Finding a crystal with a set minimum direct gap among crystals that contain gallium

The search covers 14 crystals that contain gallium, looking for a minimum direct gap of 2.40 eV within 0.10 eV. I calculated the minimum direct gap for one candidate at a time, with HSE06 in VASP. Before these calculations, the structures were relaxed with r2SCAN, which is a different method from the one used for the values here. Before starting, we already had the mean atomic mass for all candidates, given in the following table.

```
candidate,structure,mean atomic mass (u)
AlGaS2,I4/mcm,40
Ga3InSbAs3,Cm,84
Y2Sc5GaN8,C222,37
Sc2GaInN4,Cm,41
AlGaIn2N4,P3m1,48
Sc3GaN4,P-6m2,33
Ga3SbAsP,Cm,73
GaInAsN,Pmc2_1,68
Ga2S3,Imm2,47
GaIn2Sb3,Imm2,111
AlGa2N3,Imm2,35
Ga2AsP,R3m,61
AlGaIn2O6,P-6m2,42
AlGa5As6,P3m1,69
```

A helpful pattern from earlier work on crystals that contain gallium is that those with a higher mean atomic mass mostly have a smaller minimum direct gap. We can use that to decide which candidate to try. I started with AlGaIn2N4, which gives 1.55 eV. The value is too low. Going to a lower mean atomic mass leads to Sc3GaN4 at 33 u, which gives 2.45 eV. This crystal is the answer, since its result is within the tolerance of the target.